# On the biaxial strain in the (100) plane required for a given in-plane stress of Ti2NbVO8 (Pmmm)

To find the biaxial strain in the (100) plane at which Ti2NbVO8 (Pmmm) has an in-plane stress of 3.407 GPa (within 0.700 GPa), I ran a series of PBEsol calculations in VASP 6.6.1. No settings other than -2, -1, +1 and +2 % can be used for the runs.

At -1 %, the calculation gives -3.825 GPa. Because more stretching needs more tensile stress, and the current value is too low, the appropriate next step is +2 %. The run there gives 6.944 GPa. Linearly, the target would be reached at about +1.0 %. The nearest setting available is +1 %, and it yields 3.598 GPa. The search ends here, with 3.598 GPa at +1 %, after three runs.